Selecting from antimony-doped crystals that contain nitrogen by change in volume per atom

Question: which of 10 antimony-doped crystals that contain nitrogen has a change in volume per atom of 3.19 %, within 0.09 %? The change in volume per atom is calculated for one candidate at a time with MACE-MPA-0+D3(BJ) in MACE 0.3.16. Earlier calculations give the following distance to the site's neighbours for the candidates.

| candidate | crystal structure | defect | mean distance to neighbours (Å) |
|---|---|---|---|
| Si2GeN4 | Pm | Sb-doped, cell of 28 atoms | 1.9378 |
| Si3Ge3N8 | R3 | Sb-doped, cell of 28 atoms | 1.9897 |
| Si2Ge3SnN8 | Pm | Sb-doped, cell of 28 atoms | 1.9468 |
| Si2N2O | Cmc2_1 | Sb-doped, cell of 30 atoms | 2.0574 |
| Ge2SiN4 | I-42d | Sb-doped, cell of 28 atoms | 2.0144 |
| Ti3Si3N8 | P-6 | Sb-doped, cell of 42 atoms | 1.9946 |
| SiGeSnN4 | Pm | Sb-doped, cell of 28 atoms | 2.0357 |
| CaGeN2 | I-42d | Sb-doped, cell of 32 atoms | 2.0354 |
| Si3N4 | I-43d | Sb-doped, cell of 28 atoms | 1.9974 |
| SiGe5N8 | Pm | Sb-doped, cell of 28 atoms | 1.9599 |

The choice of candidate relies on earlier results for antimony-doped crystals that contain nitrogen, in which a larger distance to the site's neighbours mostly came with a larger change in volume per atom.

First candidate: Sb-doped Si3N4, with a change in volume per atom of 4.33 %. A smaller distance to the site's neighbours should lower the result. Candidate Sb-doped SiGe5N8 (1.9599 Å) gives 2.18 %. Linear estimate from the last two results: distance to the site's neighbours about 1.9775 Å. Closest remaining candidate Sb-doped Si3Ge3N8 (1.9897 Å) gives 3.22 %. This crystal meets the target within tolerance, found after three runs. End of search.